This search looked among 11 crystals of space group P3m1 for one with a volume per atom of 12.5 Å³, within 0.6 Å³. Candidates were calculated one after another using LAK in VASP.

Known values of mean atomic mass for the candidates are listed below.

```
candidate   mean atomic mass (u)
Al2InAs3                      66
Zn3CdSe2S2                    66
YScO3                         36
Si2GeC                        35
GaB2PN2                       25
CdHg2Se3                     125
GaAlN2                        31
ScGaN2                        36
Si5C3                         22
SiGe3                         61
TiMoSiC3                      35
```

Candidates were chosen using a trend seen in earlier results for crystals of space group P3m1, where a higher mean atomic mass mostly came with a larger volume per atom.

The search started from Al2InAs3, which gave 25.6 Å³.

The value exceeded the target, so the search moved to a lower mean atomic mass, taking Si5C3 (22 u). It gave 11.4 Å³.

A linear estimate from the last two results placed the target near a mean atomic mass of 25 u. The closest remaining candidate was GaB2PN2, at 25 u, which gave 10.0 Å³.

GaB2PN2 did not follow the rule of thumb, and its result lay further from the target. The mean atomic mass was thus not all that counted, and the search went on. To raise the value, a higher mean atomic mass was needed. TiMoSiC3, with a mean atomic mass of 35 u, came next and gave 12.4 Å³.

This crystal met the target of 12.5 Å³ and was therefore the one sought.